The question here is at which share of In replaced by Bi the density of GaIn3O6 (R3) reaches 7.7 g/cm³, within 0.1 g/cm³. It is answered with PBE calculations in Quantum ESPRESSO. Calculations for this entry are available only at 0, 33.3, 66.7 and 100 %.

The first run, at 0 %, gives 6.9 g/cm³. The opening run sat at the end of the available range and fell short of the target. Only one direction is left to try, so 33.3 % follows, with a result of 7.7 g/cm³. This result lies within the tolerance, and the search ends.